Screening crystals of space group I-4m2 by their formation energy

Which of 13 crystals of space group I-4m2 has a formation energy of -0.79 eV/atom, within 0.07 eV/atom? To find out, we calculate the formation energy with r2SCAN in the unnamed plane-wave code, one candidate at a time.

The table below gives the known mean atomic mass of each candidate.

```
candidate	mean atomic mass (u)
ZnCd2Se2S	80
SrZnAu5	163
GaIn2N3	57
Mg2Zn2CdS5	45
SiGe4	64
YNbSiGeS8	45
Al2In3Sb5	101
TiTa2NbN4	70
HfSi2GeO8	36
NbAl2Ru	62
Nb4CN2	59
NbRuO4	43
MnAuSb	125
```

Earlier results for crystals of space group I-4m2 show that those with a higher mean atomic mass mostly have a higher formation energy. We used this to guide our choice of candidates.

We start with TiTa2NbN4. Its formation energy is -1.27 eV/atom.

This is too low, so we next take a crystal with a higher mean atomic mass: Al2In3Sb5, whose mean atomic mass is 101 u. It gives -0.24 eV/atom.

The last two results define a straight line, which meets the target at a mean atomic mass of about 84 u. Of the remaining candidates, ZnCd2Se2S with 80 u is nearest to this, and it gives -0.80 eV/atom.

That matches the target of -0.79 eV/atom, and so this crystal is the one sought. The search took three runs in total.